**Matching a target formation energy within crystals of space group P3m1**

Aim: among 11 crystals of space group P3m1, find one with a formation energy of 0.55 eV/atom, within 0.07 eV/atom. Candidates are calculated one by one with vdW-DF-cx in SIESTA.

Each candidate's mean atomic mass is known beforehand and listed below.

| candidate | mean atomic mass (u) |
|---|---|
| ScInSiS | 55.0 |
| GePb4C | 152.2 |
| Pd4SnTe5Se5 | 105.1 |
| TaWGe | 145.8 |
| MgZn3S4 | 43.6 |
| MgZn3Se4 | 67.0 |
| Pt4Se3SO4 | 92.8 |
| HfTi2MoN4 | 53.3 |
| MgZn3Te4 | 91.4 |
| ZrHf2TiC2N2 | 68.5 |
| TaWN | 126.3 |

Since a higher mean atomic mass has mostly meant a higher formation energy for crystals of space group P3m1 in earlier results, the next candidate is picked by its mean atomic mass. Starting with ZrHf2TiC2N2, the calculated formation energy is −1.44 eV/atom. The result is too low. Next comes GePb4C, whose mean atomic mass is higher (152.2 u). It gives 0.58 eV/atom. This crystal fits the target, so the search stops here.